LDA calculations in SIESTA 5.4.2 are used to identify, among 13 crystals of three elements, a crystal whose band gap equals 3.804 eV within 0.090 eV. One candidate is calculated at a time.

The following table gives the mean atomic mass of each candidate, which is known in advance.

| candidate | structure | mean atomic mass (u) |
|---|---|---|
| TiNbRu2 | P4/mmm | 85.73 |
| TiNb2Se6 | R-3 | 78.61 |
| CdGeSe | P3m1 | 88.00 |
| VCoSi | half-Heusler | 45.99 |
| Li5TaO5 | C2/m | 26.88 |
| Ti3Al2Cu | P2/m | 43.52 |
| Zr3MoN4 | P-6m2 | 53.21 |
| B2SbAs | P-4m2 | 54.58 |
| CdTiO3 | Pnma | 41.65 |
| Hf3NiSi4 | Pm | 88.31 |
| TaVO5 | P2/m | 44.56 |
| Sc2Te2Se | R3m | 84.82 |
| MoPbO4 | I4_1/a | 61.19 |

Earlier results for crystals of three elements show that a higher mean atomic mass mostly goes with a smaller band gap, and this trend is used to guide the choice of candidates. A value of 0.000 eV is obtained for TiNbRu2, the first candidate. Since this result is too low, a crystal with a lower mean atomic mass is selected next: Li5TaO5, with 26.88 u, which gives 3.749 eV. Li5TaO5 meets the target of 3.804 eV with 3.749 eV, after two runs.